One at a time, 10 crystals that contain lithium are calculated with MACE-MPA-0 in MACE until one reaches a shear modulus of 17.85 GPa, within 2.00 GPa.

The table lists the mean nearest-neighbour distance for each candidate, taken from earlier calculations.

| candidate | structure | mean nearest-neighbour distance (Å) |
|---|---|---|
| LiCd3 | Cu3Au type | 3.08 |
| NaLiGeTeO6 | R3 | 1.98 |
| Li2ZrSiO5 | P4/nmm | 1.82 |
| LiAl3 | I4/mmm | 2.84 |
| Li3Hg | Cu3Au type | 2.92 |
| LiInSn | half-Heusler | 2.93 |
| LiMgPdSn | F-43m | 2.82 |
| Ca2Li2Mg2O5 | P-3m1 | 2.17 |
| NaLiTa2Se6 | Cmmm | 2.64 |
| Li4Fe4As3P | Amm2 | 2.40 |

Within crystals that contain lithium, earlier results indicate that the shear modulus is mostly lower where the mean nearest-neighbour distance is larger. This guides which candidate comes next.

First calculated is Li3Hg: 13.33 GPa. A smaller mean nearest-neighbour distance should raise the result, so LiMgPdSn (2.82 Å) follows and gives 33.03 GPa. Too high, so the search moves to a larger mean nearest-neighbour distance and takes LiAl3 (2.84 Å), which yields 26.42 GPa. The search ends without a match. The results so far and the rule that guided the search indicate that the wanted crystal should have a mean nearest-neighbour distance between 2.84 Å and 2.92 Å, but no untried candidate falls in that range. The closest result was that of Li3Hg, at 13.33 GPa.